The goal was to identify which of 15 films with (110) faces that contain oxygen has a band gap of 3.1 eV to within 0.1 eV. For this purpose, the band gap was calculated with r2SCAN in VASP 6.6.1, one candidate after another. Earlier calculations provide the mean nearest-neighbour distance for each candidate, and these values are collected in the following table.

```
candidate       crystal structure    film  mean nearest-neighbour distance (Å)
LiInO2(110)              I4_1/amd   4.6 Å                                2.024
SiGeO4(110)                I4_1md   4.3 Å                                1.735
PaYO4(110)               I4_1/amd   7.5 Å                                2.189
ZrHfO4(110)                I4_1/a   5.4 Å                                2.057
HfSiO4(110)              I4_1/amd   9.3 Å                                1.711
LuPO4(110)               I4_1/amd   9.6 Å                                1.656
ZnO(110)              zinc blende  11.3 Å                                1.934
MgO(110)              zinc blende   6.5 Å                                1.905
Ba2CaMoO6(110)              Fm-3m   8.8 Å                                2.119
NbO(110)                    Pm-3m   3.9 Å                                1.997
K2O(110)             antifluorite  11.2 Å                                2.688
Ba2YTaO6(110)               Fm-3m   6.0 Å                                2.111
YAsO4(110)               I4_1/amd  10.0 Å                                1.794
NaNO2(110)                   Imm2   5.9 Å                                1.539
LaSO(110)                    Cmce  13.4 Å                                2.231
```

The choice of candidates was guided by earlier results for films with (110) faces that contain oxygen, in which a larger mean nearest-neighbour distance mostly goes together with a smaller band gap.

1. The initial calculation, for NbO(110), gives 0.0 eV.
2. The value falls short of the target, and we therefore selected NaNO2(110), whose mean nearest-neighbour distance of 1.539 Å is smaller. Its calculation gives 3.1 eV.

Its value matches the target of 3.1 eV within the tolerance, so this is the crystal that was sought.